Crystals with the wurtzite structure: crystal with a given volume per atom

Of 11 crystals with the wurtzite structure, one with a volume per atom of 12.38 Å³, within 0.90 Å³, is sought. Each candidate is calculated in turn with revPBE in VASP 6.6.1. The table gives the known mean atomic mass of each candidate.

```
candidate  mean atomic mass (u)
AlN                        20.5
MgS                        28.2
GaAs                       72.3
BP                         20.9
MgTe                       76.0
GaN                        41.9
ZnS                        48.7
NaCl                       29.2
CdO                        64.2
SiC                        20.0
BN                         12.4
```

For crystals with the wurtzite structure, earlier results indicate that mean atomic mass and volume per atom mostly rise together: a higher mean atomic mass usually means a larger volume per atom. The next candidate is picked on this basis. For MgS, the first candidate, the volume per atom is 23.59 Å³. Too high, so a crystal with a lower mean atomic mass is next: BN, with mean atomic mass 12.4 u. It gives 6.04 Å³. Linear estimate from the last two results: mean atomic mass about 18.1 u. Closest remaining candidate: SiC, at 20.0 u. Result: 10.59 Å³. The linear estimate for the mean atomic mass is about 23.0 u, and of the remaining candidates BP comes nearest, with 20.9 u. It gives 11.89 Å³. This meets the target of 12.38 Å³, so the search ends with this crystal.